The mean nearest-neighbour distance of BaPtSi3 (I4mm) is to be brought to 2.6110 Å, within 0.0030 Å, by choosing the biaxial strain in the (001) plane. Each run is an r2SCAN calculation in the unnamed code. The runs are restricted to -4.5, -3, -1.5 and 0 %, and no other settings are available.

We start at −4.5 % and obtain 2.5923 Å. At present the value is too low. It is known that stretching a crystal usually moves its atoms apart, so the search moves to −1.5 %. This gives 2.6350 Å. A linear estimate from the last two runs puts the target near −3.2 %. We take the closest setting, −3 %, and obtain 2.6128 Å. That lies within the tolerance, and the search is complete after three runs.